Sought here is the pressure that gives InBSb2 (P3m1) a change in volume per atom of −6.7 % within 0.6 %. The values come from r2SCAN+SOC in the unnamed plane-wave code. Runs are possible only at 1.5, 3, 4.5 and 6 GPa.

Starting at 1.5 GPa yields −2.6 %. Starting from an extreme setting gave a value that was too high. That leaves settings on one side only, and 3 GPa comes next, with a result of −4.9 %. Drawing a straight line through the last two points puts the target near 4.2 GPa, so 4.5 GPa comes next and gives −6.9 %. This falls within the tolerance, so the search for −6.7 % ends with three runs.